We had 9 crystals of four elements and wanted one with a formation energy of -0.2797 eV/atom, give or take 0.0500 eV/atom. Each candidate took its own PBE calculation in VASP, one after the other.

Here is the volume per atom for each candidate, as known from earlier calculations.

| candidate | volume per atom (Å³) |
|---|---|
| TaWMoP3 (R3) | 15.03 |
| CdAu2Pt2Ge (P-6m2) | 17.45 |
| CuSbSO (R3m) | 17.72 |
| HfTaNbN3 (Imm2) | 11.15 |
| CdSiGe2S5 (Cm) | 20.82 |
| Nd3Lu5VCd3 (P6_3mc) | 27.55 |
| SrCoTeO2 (P4/mmm) | 18.13 |
| SiGeAs8C4 (P-43m) | 74.07 |
| GaInFe2O6 (P-3m1) | 11.42 |

The choice was guided by earlier results for crystals of four elements, where those with a larger volume per atom mostly also had a higher formation energy. The search began with CuSbSO, at -0.5207 eV/atom. With the result below the target, we chose CdSiGe2S5, which had a larger volume per atom at 20.82 Å³, and got -0.2589 eV/atom. So this crystal was the one, and the search ended.